This search fixes the pressure for which K2Te (antifluorite) reaches a lattice parameter a of 7.7308 Å, give or take 0.0300 Å. Calculations: PBE, CP2K. The setup allows runs at 0, 1, 2 and 4 GPa and at no other settings.

We start at 0 GPa and get 8.2494 Å. The current value is too high. Because pressure usually shortens the lattice parameters, the search continues with 2 GPa and gets 7.9292 Å.

We fit a straight line to the last two runs, which hits the target near 3.2 GPa. The run at 4 GPa, closest to that, gives 7.7195 Å. That is within the tolerance. The search takes three runs in total.